So here's the problem: of 14 crystals of three elements, which one has an elastic constant C11 of 264 GPa, to within 10 GPa? We'll compute the elastic constant C11 one candidate at a time, with PET-OMat-S in UPET. Each candidate's mean nearest-neighbour distance is already known from earlier calculations, and the table shows them.

```
candidate  structure  mean nearest-neighbour distance (Å)
MnFe2Si      Heusler                               2.4159
ThAl8Cu4      I4/mmm                               2.6477
Si4GeSn5         R3m                               2.5763
HfTa2C3       I4/mmm                               2.2429
AlRu2Mo      Heusler                               2.6453
MgNbPt2       P4/mmm                               2.8013
Mg2ZnN2       I4/mmm                               1.9756
NiCu2Sn        F-43m                               2.6195
Al4GaN5          R3m                               1.9086
Al10WMo         P312                               2.7573
Au3PdSn         P3m1                               2.7641
MnFeNi6        Fm-3m                               2.5077
Ta2VN3           P-6                               2.0600
CrRu3Si4          R3                               2.3769
```

We can lean on what is known for crystals of three elements. There, those with a larger mean nearest-neighbour distance have mostly shown a lower elastic constant C11, and this guides the choice.

We start with Al4GaN5, and its elastic constant C11 comes out at 381 GPa.

The result is above the target, so we pick a crystal with a larger mean nearest-neighbour distance, namely Ta2VN3 at 2.0600 Å, and get 464 GPa.

Against what the rule of thumb suggests, Ta2VN3 takes us further from the target, which shows the mean nearest-neighbour distance isn't the whole story. We're over the target, so the next candidate should have a larger mean nearest-neighbour distance. MnFeNi6 has 2.5077 Å, and it comes out at 257 GPa.

Since the result is within the tolerance of the target value, this is the crystal we wanted.